The question addressed is which biaxial strain in the (110) plane brings the volume per atom of BaAg2O2 (I4_1/amd) to 19.25 Å³, within 0.01 Å³. Answers are obtained from PET-OMat-S calculations carried out in UPET 0.3.1. Calculations are available only at the following settings: -0.5, 0, +0.5 and +1 %.

At 0 %, the initial calculation yields 19.32 Å³.

The result up to this point is too high. Given that stretching a crystal usually gives it more volume, the setting -0.5 % is examined next. It gives 19.25 Å³. With 19.25 Å³ at -0.5 %, the target of 19.25 Å³ is met. The search required two runs.